**A target formation energy among crystals that contain molybdenum**

Goal: a formation energy of -0.98 eV/atom (tolerance 0.04 eV/atom) among 13 crystals that contain molybdenum. Method: PET-OMat-S in UPET, one candidate per run.

I list the candidates with their mean atomic mass, which was available before the search.

| candidate | structure | mean atomic mass (u) |
|---|---|---|
| BaMoS4 | I4_1/a | 60.25 |
| AlMo3 | Pm-3n | 78.71 |
| TiMo8 | I4/mmm | 90.61 |
| ZrMo3N4 | Cmmm | 54.39 |
| NbPtIrMo5 | Pmm2 | 119.99 |
| FeNiPtMo | P4mm | 101.39 |
| VMo2N3 | P-6 | 47.48 |
| TaWMo2P4 | Amm2 | 85.07 |
| TiVMoN3 | P3m1 | 39.46 |
| Nb2Mo2Se3S3 | Pm | 71.08 |
| NbCo2Mo | Cmmm | 76.68 |
| Co4WMo | P-6m2 | 85.92 |
| Na2MoBr3Cl3 | R3m | 54.22 |

Earlier results for crystals that contain molybdenum link the two properties: a higher mean atomic mass mostly means a higher formation energy. I pick the candidate accordingly. I began with FeNiPtMo, whose formation energy I calculated as -0.11 eV/atom. The result is above the target. Next came Na2MoBr3Cl3, with a lower mean atomic mass of 54.22 u, which gave -1.23 eV/atom. By a linear estimate from the last two results, the target corresponds to a mean atomic mass near 64.75 u. The closest candidate left is BaMoS4, at 60.25 u. It gave -1.01 eV/atom. That matches the target of -0.98 eV/atom within the tolerance, so this is the crystal I was after.